Problem: at which pressure does the minimum direct gap of Ta2ZnO6 (C2/m) reach 3.734 eV, within 0.030 eV? Calculations with PBEsol in VASP answer this. Runs can be done only at 0, 5, 10, 15 and 20 GPa.

To begin, 20 GPa is tried, giving 3.256 eV. Result of the first run: too low, at an extreme setting. That leaves the settings on one side only. Next: 15 GPa, which gives 3.437 eV. The straight line through the last two points meets the target near 6.8 GPa. Next, then, is 5 GPa, with 3.747 eV. That result is close enough to the target of 3.734 eV, and the search stops after three runs.